The aim was to find, among 11 crystals of space group P4/mmm, a crystal whose longitudinal speed of sound equals 4.565 km/s to within 0.060 km/s. Each candidate was calculated in turn using SevenNet-l3i5 in SevenNet. The table below gives the mean nearest-neighbour distance of every candidate as known from previous calculations.

```
candidate  mean nearest-neighbour distance (Å)
Ba2HfNbO6                                 2.26
HfTiN2                                    2.20
Mg4Te2SeS                                 2.75
Ba2HfGeO6                                 2.17
Ca6GeSnO2                                 2.59
AlNi5As                                   2.41
TiTaRu2                                   2.70
Ba2GePbO6                                 2.18
BaCaSn2O6                                 2.22
Ce2TiAlO6                                 2.07
BaTaNO2                                   2.24
```

Earlier data for crystals of space group P4/mmm suggest that the mean nearest-neighbour distance and the longitudinal speed of sound vary in opposite directions: where the mean nearest-neighbour distance is larger, the longitudinal speed of sound is mostly lower. The choice of candidates followed this pattern.

1. We began with Ce2TiAlO6, for which the longitudinal speed of sound was calculated to be 6.881 km/s.
2. The result lies above the target. The next candidate, Mg4Te2SeS, has a larger mean nearest-neighbour distance (2.75 Å) and gave 4.593 km/s.

This crystal thus satisfies the target of 4.565 km/s and concludes the search.